The aim is to find the share of Zn replaced by Mg that gives ZnO (rock salt) a volume per atom of 9.688 Å³, to within 0.020 Å³. We run calculations with PBEsol in Quantum ESPRESSO to find it. The runs are limited to 0, 25, 50, 75 and 100 %.

The first run is at 75 %. It gives 9.452 Å³. This is too low. One run does not show which way to go. So we make a second run at 100 %. It gives 9.352 Å³. A linear estimate from the last two runs gives about 16 %. The closest setting we have is 25 %. The run there gives 9.619 Å³. We draw a straight line through the last two results. It meets the target at about 6 %. So we run at 0 %, the closest available setting, and get 9.695 Å³. This is within the tolerance of the target, so the search ends.